**Setting the Fermi velocity of CoAg (R-3m) through the biaxial strain in the (0001) plane**

At what biaxial strain in the (0001) plane does the Fermi velocity of CoAg (R-3m) come to 5.156 ×10⁵ m/s, within 0.030 ×10⁵ m/s? The runs below, done with r2SCAN in the unnamed plane-wave code, answer this. I should say that runs are possible at -0.8, 0, +0.8 and +1.6 % and at nothing in between.

The first setting tried was 0 %, and it gave 5.553 ×10⁵ m/s. This is above the target, but a single run doesn't show which way to move. A second run at −0.8 % gave 5.771 ×10⁵ m/s.

A straight line through the last two runs reaches the target at about +1.46 %. The nearest setting available is +1.6 %, which gave 5.150 ×10⁵ m/s. That meets the target within the tolerance, so there was no need to go further. In all, the search used three runs.